Among 8 crystals of space group Cmcm that contain sulfur, we look for a refractive index of 2.19, give or take 0.01. The candidates are calculated one after another using PBEsol in the unnamed code.

From earlier calculations we already know the minimum direct gap of each candidate:

| candidate | minimum direct gap (eV) |
|---|---|
| BaZnSO | 2.38 |
| BaCaSO | 2.04 |
| KAuS | 2.14 |
| ThCuAgS3 | 1.72 |
| BaCdSO | 1.63 |
| ThNaCuS3 | 1.87 |
| ThRbCuS3 | 1.96 |
| BaMgSO | 2.50 |

We let earlier results for crystals of space group Cmcm that contain sulfur guide the choice. In those, the ones with a larger minimum direct gap mostly have a lower refractive index. For ThNaCuS3, the first candidate, we obtain 2.53. Too high. We move to KAuS, whose minimum direct gap is larger at 2.14 eV, and get 2.20. That lies close enough to 2.19, so this is the crystal the search was meant to find.